# Selecting one of the crystals that contain gallium by its minimum direct gap

Among 12 crystals that contain gallium, we look for one with a minimum direct gap of 0.501 eV within 0.060 eV. The minimum direct gap is calculated for one candidate at a time with LDA in GPAW. Before these calculations, the structures were relaxed with rev-vdW-DF2.

The mean atomic mass of each candidate is already known and is listed below.

| candidate | structure | mean atomic mass (u) |
|---|---|---|
| GaAsP2Se6 | P2_1 | 68.0 |
| GaTlO2 | P4mm | 76.5 |
| AlGaBN3 | P3m1 | 24.9 |
| Ga4In4Se7S | Pm | 82.7 |
| AlGa2N3 | Cmcm | 34.7 |
| YGaBN3 | Cmcm | 35.2 |
| Ga2AsBr | P-6m2 | 73.6 |
| Ga7InN8 | Cmm2 | 44.7 |
| GaAsP2Te6 | P2_1 | 97.2 |
| GaSBr | Pmmn | 60.6 |
| AlGaB2N4 | P-6m2 | 21.8 |
| GaGe2BiS5 | P3m1 | 64.9 |

For crystals that contain gallium, earlier results link the mean atomic mass to the minimum direct gap. Those with a higher mean atomic mass mostly have a smaller minimum direct gap. The search makes use of this trend.

Starting with Ga2AsBr, the result is 0.225 eV. This result is too low, so the next candidate should have a lower mean atomic mass. It is GaGe2BiS5, with a mean atomic mass of 64.9 u, and gives 0.508 eV. The result agrees with the target of 0.501 eV within the tolerance. This crystal is the one looked for.